We look for the share of Se replaced by S at which the volume per atom of CrGe2Se3 (Immm) equals 17.654 Å³, allowing a tolerance of 0.100 Å³. The answer comes from calculations with PBEsol in VASP. The data set covers the settings 0, 33.3, 66.7 and 100 % and no others.

At 66.7 %, the starting point, the result is 18.506 Å³. The value is above the target. One run alone does not show the direction, so we try 33.3 % next and obtain 19.469 Å³.

From the last two runs, a linear estimate places the target at roughly 96 %. The next run is at 100 %, the closest available setting, and yields 17.712 Å³. Since this lies within the tolerance, the search is finished.